## Pressure as a control parameter for the mean nearest-neighbour distance of NbC (rock salt)

The question addressed here is the pressure needed for the mean nearest-neighbour distance of NbC (rock salt) to reach 2.2305 Å within 0.0010 Å. It is answered by PBE calculations run in CP2K. Calculations are available only at 0, 2.5, 5, 7.5 and 10 GPa.

The search starts at 0 GPa, where the result is 2.2488 Å. So far the value is too high. It is known that pressure usually brings the atoms closer together. The next run accordingly used 2.5 GPa and obtained 2.2426 Å. A straight line through the previous two results crosses the target at about 7.4 GPa. Taking the nearest available setting, 7.5 GPa, yields 2.2310 Å. The search ends at 7.5 GPa with a value of 2.2310 Å, which lies within the tolerance.